The aim is to find the pressure at which TiPtTe4 (P2/m) has a lattice parameter a of 5.660 Å, within 0.008 Å. The runs were made with PBE+D3(BJ) in VASP. Calculations can be run only at the settings 0, 2, 4 and 6 GPa, so the answer has to be taken from among these values.

The result of the first run, at 0 GPa, is 5.821 Å. It is known that pressure usually shortens the lattice parameters. As the value obtained so far is too high, the search moves to 4 GPa, and the result there is 5.686 Å. The result approached the target but fell short, so the search continues at 6 GPa, which gives 5.665 Å. The target, 5.660 Å, is reached within the tolerance, so the search ends.